# Finding the biaxial strain in the (100) plane that gives Pb3O4 (Pbam) a chosen band gap

At which biaxial strain in the (100) plane does the band gap of Pb3O4 (Pbam) come to 0.993 eV? The tolerance is 0.006 eV. To answer this, I ran PBEsol calculations in the unnamed code. The calculations can only be done at -1.5, -0.75, 0, +0.75 and +1.5 %.

A first run is made at 0 %. It gives 0.927 eV.

The result is below the target. With only one run, the direction is not yet known. A second run at +0.75 % gives 0.895 eV.

The last two runs define a straight line. This line reaches the target at roughly -1.55 %. The run at the nearest setting, -1.5 %, gives 0.991 eV.

This is within the tolerance. The search is complete.